**The density of Na2SnPbI6 (P4/mmm) as a function of pressure**

We want to find the pressure at which the density of Na2SnPbI6 (P4/mmm) comes to 4.19 g/cm³, to within 0.06 g/cm³, and use PBEsol calculations in VASP for this purpose. It is worth keeping in mind that the runs are limited to a fixed set of settings, namely 0, 1.5, 3 and 6 GPa.

A first calculation at 6 GPa yields 4.98 g/cm³. Our current result is too high. We know from physics that pressure raises the density. This points to 3 GPa as the next setting, and the calculation gives 4.59 g/cm³. A linear estimate based on the last two runs places the target at roughly −0.1 GPa. At 0 GPa, the closest setting we can use, the result is 4.02 g/cm³. A straight line through the last two runs reaches the target at about 0.9 GPa. The nearest setting available is 1.5 GPa, which gives 4.32 g/cm³. Since 0 GPa and 1.5 GPa are adjacent settings and the target of 4.19 g/cm³ lies between their results, the search cannot be refined any further. Neither result is within the tolerance. We report 1.5 GPa as the closer one, with 4.32 g/cm³. Drawing a straight line between the two results, the target would be reached at about 0.9 GPa.